Calculations with PBEsol in GPAW are used to find a biaxial strain in the (0001) plane for Ag2PbAsI (P3m1). At that setting, the strain normal to the plane should equal -0.82 % within 0.20 %. Calculations are available only at the following settings: -1.5, -0.75, +0.75 and +1.5 %.

The first setting is -1.5 %. It gives 1.73 %. The current value is too high. We recall that a crystal that is stretched in a plane usually gets thinner across it. This points to -0.75 % as the next setting, and the calculation gives 0.85 %.

A straight line through the last two runs reaches the target at about +0.67 %. The nearest available setting is +0.75 %. It gives -0.83 %. This lies within the tolerance of the target, so the search ends.